**The volume per atom of Si5GeN8 (I-4) as a function of biaxial strain in the (100) plane**

Problem: determine the biaxial strain in the (100) plane that gives Si5GeN8 (I-4) a volume per atom of 10.801 Å³ ± 0.010 Å³. Method: GFN1-xTB, as run in tblite. Calculations are available only at the following settings: 0, +0.75, +1.5 and +2.25 %.

Starting at 0 %, the calculation gives 10.650 Å³.

So far the value is too low. It is known that stretching a crystal usually gives it more volume. The search therefore moves to +1.5 %, with the result 10.799 Å³.

The result lies within the tolerance of the target value, and the search stops after two runs.